Locating the shear strain between [100] and [001] at which MoGe2 (I4/mmm) attains a required Fermi velocity

At which shear strain between [100] and [001] does the Fermi velocity of MoGe2 (I4/mmm) come to 3.966 ×10⁵ m/s within 0.006 ×10⁵ m/s? This was determined from a series of LDA calculations performed with SIESTA 5.4.2. The structures employed here were taken from earlier relaxations performed with r2SCAN. Runs are available at 0, +1.2, +2.4 and +3.6 % and at no other settings.

The initial setting of 0 % results in 3.909 ×10⁵ m/s. Since the first run was made at an extreme setting and the value obtained was too low, the remaining settings all lie on one side. Of these, +1.2 % is the next, and it gives 3.923 ×10⁵ m/s.

This moves towards the target but does not reach it. Continuing in the same direction to +3.6 % yields 4.023 ×10⁵ m/s. From the last two runs, a linear estimate puts the target at approximately +2.2 %. At +2.4 %, the closest available setting, the value is 3.963 ×10⁵ m/s. As this falls within the tolerance, the search stops, having taken four runs in total.